Question: which of 12 crystals that contain aluminium has a Young's modulus of 185 GPa, within 6 GPa? We calculate the Young's modulus one candidate at a time, using SevenNet-0 in SevenNet 0.13.0. The table below shows the formation energy for each candidate. These values come from earlier calculations.

| candidate | formation energy (eV/atom) |
|---|---|
| TiAl2Ag (P4/mmm) | -0.2739 |
| Lu2AlGaO6 (Cm) | -2.9538 |
| AlCu (R-3m) | -0.1486 |
| ScAlGaInSe6 (Cm) | -0.8151 |
| YScAl2As4 (I4/mmm) | -0.7630 |
| Sc2Al2SiO8 (C2/m) | -3.0162 |
| Al2CuPtRu2 (P4/mmm) | -0.4593 |
| Mn3Al6NiCu2 (P2/m) | -0.3225 |
| YAlO3 (R3m) | -3.2283 |
| La3TiAl2O9 (Cmmm) | -3.2916 |
| MgAlGaSe4 (I-4) | -0.9016 |
| Al3In3Sb4As2 (Cm) | -0.1927 |

For crystals that contain aluminium, earlier results link formation energy and Young's modulus. As the formation energy rises, the Young's modulus usually falls. The choice follows that link. The search begins with ScAlGaInSe6, which gives 31 GPa. This is too low. So we pick a crystal with a lower formation energy: La3TiAl2O9, at -3.2916 eV/atom. It gives 198 GPa. From a linear estimate, the target sits at a formation energy of about -3.0988 eV/atom. Sc2Al2SiO8 (-3.0162 eV/atom) is the closest candidate left. We get 175 GPa. A linear estimate from the last two points suggests a formation energy near -3.1359 eV/atom. The closest remaining crystal is YAlO3, at -3.2283 eV/atom. The result is 181 GPa. This crystal meets the target of 185 GPa within the tolerance. We stop here, after four runs.